**Looking among crystals that contain magnesium for one with the wanted band gap**

Using mBJ in VASP, the band gap of 14 crystals that contain magnesium is calculated one at a time until one comes to 3.29 eV, within 0.20 eV. The crystal structures were relaxed beforehand with a different method, PBEsol. We already know the mean atomic mass of all the candidates. They are listed here:

```
candidate      structure  mean atomic mass (u)
MgTeO4              Cmcm                 35.98
MgCdTe2            I-42d                 97.98
Mg3Zn2CdO6          P3m1                 34.34
Mg3ZnSn2O8          R-3m                 35.98
CsKMg2F6           Fm-3m                 33.46
MgCdHgS3            P3m1                 72.25
Mg4GaCuO6           P2/m                 27.21
LuMgAlO4            I4mm                 41.46
Mg2HfSiO6             R3                 35.12
Mg2HgO3            P-3m1                 49.53
MgZn4Se4S           Imm2                 63.38
Mg2Sn       antifluorite                 55.77
MgTiO3               R-3                 24.03
MgSnO3                Cm                 38.20
```

In earlier results for crystals that contain magnesium, the ones with a higher mean atomic mass were mostly the ones whose band gap was smaller, and that guided the order of the search.

First came MgTeO4. Its band gap came out at 3.86 eV.

The value is too high, so the next choice was LuMgAlO4, whose mean atomic mass is higher at 41.46 u. It came out at 3.21 eV.

Since that is close enough to 3.29 eV, this crystal is the one the search was meant to find, and the search ends after two runs.